## Films with (11-20) faces: selection by surface energy

A search was made among 13 films with (11-20) faces for a surface energy of 0.951 J/m², within 0.050 J/m², with each candidate calculated in turn using MACE-MPA-0+D3(BJ) in MACE 0.3.16. Values of the mean nearest-neighbour distance for each candidate were available from earlier calculations and are listed in the following table.

| candidate | crystal structure | film | mean nearest-neighbour distance (Å) |
|---|---|---|---|
| GaInN2(11-20) | R-3m | 9.4 Å | 2.0242 |
| In2AsP(11-20) | P3m1 | 4.3 Å | 2.5252 |
| InAs(11-20) | wurtzite | 4.4 Å | 2.6042 |
| Gd2SeO2(11-20) | P-3m1 | 3.9 Å | 2.3073 |
| MgS2(11-20) | R-3m | 7.9 Å | 2.2333 |
| Al2GaAsP2(11-20) | P3m1 | 3.9 Å | 2.3282 |
| Mg4Te3Se(11-20) | P3m1 | 11.3 Å | 2.6668 |
| MgAlInO4(11-20) | R3m | 4.9 Å | 1.9120 |
| Al2Ga3As5(11-20) | R3m | 4.1 Å | 2.4272 |
| GaAlAs2(11-20) | P3m1 | 8.1 Å | 2.4408 |
| MgCdTe2(11-20) | P3m1 | 7.0 Å | 2.7692 |
| ScInN2(11-20) | R-3m | 4.9 Å | 2.2187 |
| Al3InSb3As(11-20) | R3m | 13.0 Å | 2.5783 |

Earlier results for films with (11-20) faces showed that those with a larger mean nearest-neighbour distance mostly had a lower surface energy, and this guided the choice of candidates.

InAs(11-20) was calculated first, and its surface energy was found to be 0.578 J/m². Being too low, the result led to the choice of Al2Ga3As5(11-20), a crystal with a smaller mean nearest-neighbour distance of 2.4272 Å, which yielded 0.807 J/m². A linear estimate based on the last two results gave a mean nearest-neighbour distance of about 2.3159 Å. The candidate Gd2SeO2(11-20), with 2.3073 Å, was closest and resulted in 1.328 J/m². As the value exceeded the target, the next candidate was Al2GaAsP2(11-20), whose mean nearest-neighbour distance was larger at 2.3282 Å. The result was 0.919 J/m². This crystal satisfied the requirement of 0.951 J/m², and the search closed after four runs.